The question here is at which pressure the minimum direct gap of GeSnF4 (P2_1) reaches 5.84 eV, within 0.01 eV. We answer it with PBE0@PBE calculations in GPAW 26.7.0. The crystal structures used here had been relaxed beforehand with rVV10. The available settings for this search are 0, 1, 2 and 3 GPa, so the answer has to be taken from these alone.

The first run, at 1 GPa, gives 5.91 eV.

The value is above the target. Since one run alone does not indicate the direction, we try 3 GPa, which gives 5.77 eV.

Based on a linear estimate through the last two runs, the target should lie at about 2.0 GPa. At 2 GPa, the nearest available setting, the result is 5.84 eV.

This is within the tolerance of the target, so the search ends here.

All runs discussed so far are summarized in the following table, listed in the sequence in which they were carried out.

| pressure (GPa) | minimum direct gap (eV) |
|---|---|
| 1 | 5.91 |
| 3 | 5.77 |
| 2 | 5.84 |